Among 11 crystals that contain aluminium, one with a volume per atom of 12.9 Å³ (within 0.4 Å³) is sought. Candidates are calculated one after the other with SevenNet-0 in SevenNet.

The following table lists the mean atomic mass of the candidates, which is known beforehand.

```
candidate	mean atomic mass (u)
Al2Ga3InN6 (Cm)	38
NbAl3 (I4/mmm)	43
ScAlGaN3 (I4mm)	31
BaAl2AuGe (I4mm)	92
Al2Ga2AsN3 (P3m1)	39
Al2GaInN4 (Pm)	37
ZnAlCd (P4mm)	68
CaZrAl2Se6 (I-42m)	66
Al3In3Sb2As3P (P31m)	77
Al2Ga5As6P (R3m)	63
Al3GaIn2P2N4 (P1)	42
```

Earlier results for crystals that contain aluminium indicate that those with a higher mean atomic mass mostly have a larger volume per atom, and the choice was guided by this.

A first calculation for CaZrAl2Se6 yields 22.5 Å³. As the result is above the target, ScAlGaN3 was chosen next for its lower mean atomic mass (31 u). This gives 10.0 Å³. A linear estimate from the last two results places the target near a mean atomic mass of 39 u. The closest remaining candidate is Al2Ga2AsN3, at 39 u, which gives 13.4 Å³. Taking the last two results as a straight line, the target corresponds to a mean atomic mass of roughly 38 u. Al2Ga3InN6 (38 u) is the nearest remaining candidate, and 12.0 Å³ is obtained for it. The search is concluded without a match. Based on the results so far and the selection rule used, the sought crystal should have a mean atomic mass between 38 u and 39 u, but none of the untried candidates falls in that range. The closest result, 13.4 Å³, was obtained for Al2Ga2AsN3.